Finding the biaxial strain in the (0001) plane that gives Cd3TeSe2 (P3m1) a desired band gap

At which biaxial strain in the (0001) plane does the band gap of Cd3TeSe2 (P3m1) come to 0.65 eV, within a tolerance of 0.01 eV? To answer this, a series of r2SCAN calculations was run in the unnamed code. Calculations are available only at 0, +1, +2 and +3 %, so the answer can be given only in terms of these settings.

The first setting tried is 0 %, which gives 0.56 eV. With the first run at one end of the range producing a value that was too low, only settings lying on one side were left to examine. Of these, +1 % came next, and the result was 0.59 eV. From a straight line through the last two results, the target should be reached at about +3.0 %, and the run at the nearest available setting, +3 %, yields 0.65 eV. This falls within the tolerance around the target of 0.65 eV, so the search closes after three runs.